Candidates from a set of 8 crystals that contain bromine are calculated in turn, with PBEsol in GPAW, until one has a minimum direct gap within 0.10 eV of 1.75 eV. Values of the formation energy from earlier calculations are given below for all candidates.

| candidate | structure | formation energy (eV/atom) |
|---|---|---|
| Li4BrCl3 | C2/m | -1.8284 |
| In2PBr | Pmn2_1 | -0.2630 |
| CsRbPdBr5F | Imm2 | -1.2991 |
| CuBr | zinc blende | -0.3326 |
| TlBr | rock salt | -0.8794 |
| RbMgHBr2 | Pmmm | -1.2491 |
| Cs3I2Br | C2/m | -1.7761 |
| Cu5Br2Cl3 | Immm | -0.2368 |

For crystals that contain bromine, earlier results indicate that the minimum direct gap is mostly smaller where the formation energy is higher. This serves as a guide.

For the first candidate, RbMgHBr2, the calculated minimum direct gap is 4.01 eV.

Since the value is too high, the search moves to a higher formation energy. CuBr, with -0.3326 eV/atom, gives 0.40 eV.

The result falls short of the target. The next candidate should have a lower formation energy, and TlBr, at -0.8794 eV/atom, is chosen. It yields 1.79 eV.

The search is complete. This crystal is the one that was looked for.